At what pressure does the lattice parameter b of Al6Cu2Ir (P2/m) reach 4.025 Å, within 0.009 Å? We answer this with PBEsol calculations in VASP 6.6.1. Calculations can only be run at the following settings: 0, 4, 8, 12 and 16 GPa.

Starting at 4 GPa, we obtain 4.154 Å. The value so far is too high. Since pressure usually shortens the lattice parameters, the next run uses 12 GPa, which gives 4.062 Å.

The last two points, joined by a straight line, meet the target at about 15.2 GPa. We used 16 GPa, the nearest setting, which gives 4.025 Å. Close enough to 4.025 Å, so the search is complete.